# Selecting from sheets that contain tin a crystal with a chosen energy above the bulk

Calculations with MACE-MPA-0+D3(BJ) in MACE are used to find which of 11 sheets that contain tin has an energy above the bulk of 0.200 J/m², within 0.008 J/m². They are made for one candidate at a time.

Earlier calculations give the mean nearest-neighbour distance of every candidate. These values are collected in the following table.

| candidate | form | mean nearest-neighbour distance (Å) |
|---|---|---|
| SnPbI6 | 2 layers | 2.9447 |
| GeSnSe4 | 2 layers | 2.6054 |
| Sn4Se3S5 | 2 layers | 2.6145 |
| MgSn5O6 | single layer | 2.1307 |
| ZrTiSn2S8 | 2 layers | 2.4861 |
| Sn3PbO4 | single layer | 2.2109 |
| TiSn2S6 | 2 layers | 2.5002 |
| PtSnSe2S2 | single layer | 2.4781 |
| MgSn3O4 | single layer | 2.1028 |
| HfSn4S10 | 2 layers | 2.5669 |
| ZrSn3S8 | 2 layers | 2.5679 |

For sheets that contain tin, previous results indicate that the mean nearest-neighbour distance and the energy above the bulk tend to move in opposite directions, those with a larger mean nearest-neighbour distance mostly having a lower energy above the bulk. We use this to pick candidates.

Starting with ZrSn3S8, we find an energy above the bulk of 0.384 J/m². This is too high, so the next candidate should have a larger mean nearest-neighbour distance: SnPbI6, with a mean nearest-neighbour distance of 2.9447 Å. It gives 0.201 J/m². This crystal is therefore the one we were looking for.